Which of 8 crystals that contain potassium has a band gap of 2.74 eV, within 0.20 eV? We calculated the band gap with r2SCAN0 in VASP, one candidate at a time. Prior to these calculations, the geometries were relaxed with r2SCAN. The mean atomic mass of each candidate is already known and is listed below.

```
candidate         structure  mean atomic mass (u)
CsKNb2O6             P4/mmm                  45.4
KTlO                   C2/m                  86.5
KScTi2O6               Amm2                  27.6
KNiF3      cubic perovskite                  31.0
KAs4IO6              P6/mmm                  46.8
KAs4ClO6             P6/mmm                  39.2
K2MgNiF6             P4/mmm                  27.5
KScHf2O6               Amm2                  53.7
```

The choice of candidates was guided by earlier results for crystals that contain potassium, in which a higher mean atomic mass mostly goes with a smaller band gap. The calculation for KScHf2O6, taken first, gives 6.27 eV. As the result exceeds the target, we turned to a crystal with a higher mean atomic mass, namely KTlO (86.5 u), which yields 2.82 eV. With the tolerance met, this crystal is identified as the one sought.